Calculations with VASP at the PBEsol level were used to find the share of N replaced by P for which the density of NaNO2 (Imm2) lies within 0.008 g/cm³ of 2.160 g/cm³. Only a fixed set of settings could be run, namely 0, 33.3, 66.7 and 100 %.

The first run, at 33.3 %, gave 2.191 g/cm³. Too high a value and no indication of direction led to a second run, at 66.7 %, which yielded 2.262 g/cm³. The change went the wrong way. A run at 0 %, in the opposite direction, gave 2.160 g/cm³. Since this value lies within the tolerance, no further runs were needed, and the search took three runs in total.